Among 15 crystals that contain aluminium, the aim is to find one whose estimated Vickers hardness is 6.63 GPa, within 0.50 GPa. Each candidate is calculated in turn with MACE-MPA-0+D3(BJ) using MACE.

For each candidate, the formation energy is already known from earlier calculations:

\begin{tabular}{lr}
\hline
candidate & formation energy (eV/atom) \\
\hline
Al3PN2 (Imm2) & -1.09 \\
Al5GaN6 (P31m) & -1.40 \\
Al3Ga2InAs4P2 (P1) & -0.38 \\
Al4SbAsP2 (P-42m) & -0.37 \\
GaAlAs2 (P3m1) & -0.37 \\
Al2In2As3P (Pmm2) & -0.31 \\
AlGa5Sb6 (C222) & -0.11 \\
AlGa3In2Sb3As3 (Cm) & -0.16 \\
AlN (wurtzite) & -1.55 \\
AlGa4Sb5 (I-4m2) & -0.11 \\
Al8AsP7 (Cm) & -0.57 \\
Al4Ga2SbAs3P2 (P1) & -0.38 \\
Al3Ga3SbAs5 (Cm) & -0.31 \\
Al2Ga4Sb3P3 (Pmm2) & -0.23 \\
Al4GaAs5 (I-4) & -0.40 \\
\hline
\end{tabular}

Among crystals that contain aluminium, a higher formation energy has mostly gone with a lower estimated Vickers hardness in earlier results, and the search uses this as a guide. First, Al4Ga2SbAs3P2 is calculated. Its estimated Vickers hardness is 5.50 GPa. To bring the value up, a crystal with a lower formation energy is chosen: Al8AsP7, at -0.57 eV/atom. It gives 6.47 GPa. At 6.47 GPa, Al8AsP7 meets the target, and the search is complete after two runs.